The aim is to find which of 11 crystals of space group C2/m has a formation energy of −1.72 eV/atom, within 0.08 eV/atom. The formation energy is calculated for one candidate at a time with PBEsol in VASP 6.6.1. The candidates and their mean nearest-neighbour distances, taken from earlier calculations, are as follows.

| candidate | mean nearest-neighbour distance (Å) |
|---|---|
| Ta6Mo | 2.7719 |
| Al3Cu3Ag2 | 2.5453 |
| ZrHfMo4N6 | 2.1251 |
| Ac4AsPH4Br2 | 2.6881 |
| Bi2Sb | 3.0009 |
| Zr7HfN8 | 2.2569 |
| GeSn3O8 | 1.9684 |
| WPb2O5 | 1.9858 |
| CrAu4 | 2.8153 |
| Rb2K3Cl5 | 3.2456 |
| BaSnP2O8 | 1.6837 |

For crystals of space group C2/m, a larger mean nearest-neighbour distance has in earlier results usually been accompanied by a higher formation energy. The next candidate was selected accordingly.

1. The first candidate is Ta6Mo, with a calculated formation energy of −0.06 eV/atom.
2. Since the result is too high, GeSn3O8 is chosen next for its smaller mean nearest-neighbour distance of 1.9684 Å. Its calculated value is −1.75 eV/atom.

As the result lies within the tolerance, the search ended with this crystal.